The aim was to find the thickness of a film with (010) faces at which the density of states near the Fermi level of TaNbB2 (Amm2) reached 0.588 states/eV per atom, within 0.010 states/eV per atom. Each run was a PBEsol calculation in Quantum ESPRESSO. No runs were possible at settings other than 4.9, 6.5, 8.2 and 9.8 Å.

The first run, at 9.8 Å, gave 0.501 states/eV per atom. Because the first run had already used an extreme setting and its value was too low, the search could only move in one direction. The next run used 6.5 Å, which gave 0.660 states/eV per atom. The target was enclosed by the results at 6.5 Å and 9.8 Å, and 8.2 Å, lying between them, came next. The value there was 0.591 states/eV per atom. Since this lay within the tolerance, the search was complete.